# CaS3 (Pmm2): pressure required for a target Fermi velocity

Search over the pressure for CaS3 (Pmm2), target Fermi velocity 13.15 ×10⁵ m/s, tolerance 0.01 ×10⁵ m/s. Method optB86b-vdW, program VASP. Settings that can be run are limited to 0, 0.5, 1 and 2 GPa.

Run 1, at 0 GPa, gives 13.08 ×10⁵ m/s.

The starting setting was the end of the available range, and its value was too low. The search can move in one direction only. Next: 1 GPa, giving 13.21 ×10⁵ m/s.

From a linear estimate through the last two points, the target lies at about 0.54 GPa. The nearest setting available is 0.5 GPa, which gives 13.15 ×10⁵ m/s.

The target was 13.15 ×10⁵ m/s, and this result is within tolerance. Done.